## Matching a target band gap among crystals of space group Cm that contain nitrogen

The target was a band gap of 1.3 eV, within 0.1 eV, among 12 crystals of space group Cm that contain nitrogen. Each candidate was calculated separately with PBE+D3(BJ) in CP2K. Before these calculations, all structures had been relaxed using PBEsol.

The table below gave the known mean atomic mass of each candidate.

| candidate | mean atomic mass (u) |
|---|---|
| SiGeSnN4 | 39.4 |
| Al2GaB3N6 | 20.0 |
| Ga5InN6 | 45.6 |
| AlBN2 | 16.5 |
| Al2GaInN4 | 36.8 |
| AlBPN | 20.7 |
| InAlN2 | 42.5 |
| Al2Ga3InN6 | 38.5 |
| AlGa2N3 | 34.7 |
| Al3GaIn2N6 | 38.7 |
| AlGaB2N4 | 21.8 |
| Ga2InN3 | 49.4 |

Since earlier results for crystals of space group Cm that contain nitrogen had mostly paired a higher mean atomic mass with a smaller band gap, this relation was used to pick the next candidate. The search started with AlGa2N3, for which the result was 2.4 eV. The result exceeded the target, and InAlN2, whose mean atomic mass was 42.5 u, was chosen for its higher mean atomic mass. It gave 1.6 eV. A linear estimate from the last two results placed the target near a mean atomic mass of 45.4 u. The closest remaining candidate was Ga5InN6, at 45.6 u, which gave 1.3 eV. The result matched the target of 1.3 eV within the tolerance, so this crystal was the one sought.